# Finding the biaxial strain in the (001) plane that gives SiO2 (C222_1) a chosen in-plane stress

At what biaxial strain in the (001) plane does the in-plane stress of SiO2 (C222_1) reach -0.672 GPa, within 0.100 GPa? Calculations with PBE in the unnamed code answer this. Only -2, -1, +1 and +2 % are open to calculation.

Start at +1 %. This gives 0.644 GPa. The value so far is too high. Since more stretching needs more tensile stress, the next setting is -2 %. It gives -1.367 GPa. By a linear estimate, the target lies at about -1.0 %. The closest available setting is -1 %, and it gives -0.662 GPa. That is within the tolerance, so no further run is needed. Total: three runs.